We seek the shear strain between [001] and [010] at which Al2Ga2SbAs3 (Fmm2) has a band gap of 0.60 eV, within 0.01 eV. The answer comes from PBEsol calculations in GPAW. The calculations can be done at 0, +1.8, +3.6 and +5.4 % only.

The search begins at +1.8 %, with a result of 0.56 eV. This lies below the target. To learn which way to go, a second run follows at +5.4 %. It yields 0.35 eV. The direction was wrong. A run at 0 %, on the other side, gives 0.59 eV. The value falls within the tolerance. The search took three runs in all.